A screen of crystals of three elements by mean nearest-neighbour distance

The runs below search 9 crystals of three elements for one whose mean nearest-neighbour distance is 1.94 Å, allowing 0.03 Å either way. Each run covers one candidate and uses HSE06 in the unnamed plane-wave code. Below, the candidates are listed with their mean atomic mass, which did not need to be calculated for the search.

```
candidate,structure,mean atomic mass (u)
TaZn2N3,Cmc2_1,59
LiInSn,half-Heusler,80
VGeS4,I4_1md,42
Mn3CuO4,Fmmm,37
YCuTe2,I-42d,102
NiPdGe,P4/nmm,79
NiPd3Si8,Pm-3m,50
HfTiAl4,F-43m,56
AlCuPd2,Pmmm,76
```

Within crystals of three elements, previous results show a link between the two properties: a higher mean atomic mass mostly means a larger mean nearest-neighbour distance. The next candidate is chosen with this in mind.

The first candidate is NiPdGe, and its mean nearest-neighbour distance comes out as 2.39 Å. Too high, so the next choice is NiPd3Si8, whose mean atomic mass is lower (50 u). The result is 2.39 Å. The last result is too high, so a crystal with a lower mean atomic mass is next: Mn3CuO4, whose mean atomic mass is 37 u. It gives 1.93 Å. This crystal meets the target of 1.94 Å, which ends the search.